At which strain along [100] under uniaxial stress does the volume per atom of Y3ScSi6N8O6 (Cm) come to 11.515 Å³, within 0.006 Å³? We answer this with PBEsol calculations in VASP 6.6.1. We can only run the calculation at -1, -0.5, 0, +0.5 and +1 %.

The starting point is 0 %, with a result of 11.482 Å³. The value so far is too low. Since stretching a crystal usually gives it more volume, the next setting to try is +1 %, which gave 11.545 Å³. The linear estimate from the last two runs is about +0.52 %. The nearest setting we can use is +0.5 %, and it gives 11.513 Å³. That falls within the tolerance, which finishes the search after three runs.

Here is a summary of all the runs above, listed in the order we ran them.

| strain (%) | volume per atom (Å³) |
|---|---|
| 0 | 11.482 |
| 1 | 11.545 |
| 0.5 | 11.513 |